Among 9 crystals with the zinc-blende structure, a crystal with an elastic constant C11 of 177 GPa, within 10 GPa, is sought. Each candidate is calculated in turn with PBEsol using Quantum ESPRESSO 7.5. The table lists the mean nearest-neighbour distance of the candidates, as obtained in earlier calculations.

| candidate | mean nearest-neighbour distance (Å) |
|---|---|
| NiN | 1.847 |
| GeSn | 2.645 |
| MgO | 1.981 |
| BP | 1.957 |
| TaC | 2.074 |
| BeTe | 2.428 |
| ZnTe | 2.626 |
| CoN | 1.816 |
| AuI | 2.758 |

In earlier results for crystals with the zinc-blende structure, the elastic constant C11 is mostly lower when the mean nearest-neighbour distance is larger. This relation is used to select the next candidate.

The calculation for ZnTe, chosen first, gives an elastic constant C11 of 73 GPa.

The value lies below the target, so BeTe, whose mean nearest-neighbour distance is smaller at 2.428 Å, is calculated next. It gives 102 GPa.

From a straight line through the last two results, the target corresponds to a mean nearest-neighbour distance of about 1.916 Å. The nearest candidate left is BP, with 1.957 Å. It gives 346 GPa.

The value lies above the target, so TaC, whose mean nearest-neighbour distance is larger at 2.074 Å, is calculated next. It gives 336 GPa.

Outcome of the screening: no match. Expected range of mean nearest-neighbour distance, from the results and the search rule: 2.074 Å to 2.428 Å. Untried candidates in that range: none. Closest computed value: 102 GPa, for BeTe.